This entry seeks the pressure at which CdSn3O4 (Pmm2) has a density of 7.3 g/cm³. A deviation of 0.1 g/cm³ is accepted. The runs use r2SCAN+D3(BJ) in VASP 6.6.1. Each run must use one of the settings 0, 1.5, 3, 4.5 and 6 GPa.

The first run, at 4.5 GPa, gives 7.1 g/cm³. It is known that pressure raises the density. The value reached so far is too low. The next run therefore uses 6 GPa. Its result is 7.3 g/cm³. The tolerance is met. The search is complete after two runs.